Below, 10 crystals of space group I4/mmm are examined one at a time until one has a density within 0.200 g/cm³ of 5.853 g/cm³. Each density is calculated with SevenNet-l3i5 in SevenNet 0.13.0. Before the search, we already know the mean atomic mass of each candidate, as listed below.

| candidate | mean atomic mass (u) |
|---|---|
| TaNb2C3 | 67 |
| Ti3Ru4 | 78 |
| K2ZnF4 | 31 |
| Y2CuO4 | 44 |
| Fe2Ni | 57 |
| Co2Cu | 60 |
| CoPt2 | 150 |
| HfTi2CN2 | 52 |
| YFe2Si2 | 51 |
| Ba4TiNbSn2O12 | 56 |

Earlier results for crystals of space group I4/mmm show that those with a higher mean atomic mass mostly have a higher density. This guides the choice of the next candidate. The first candidate is K2ZnF4, whose density comes out at 3.200 g/cm³. Too low. Moving to a higher mean atomic mass, the search takes YFe2Si2, at 51 u, which returns 5.685 g/cm³. This crystal meets the target of 5.853 g/cm³, and the search stops after two runs.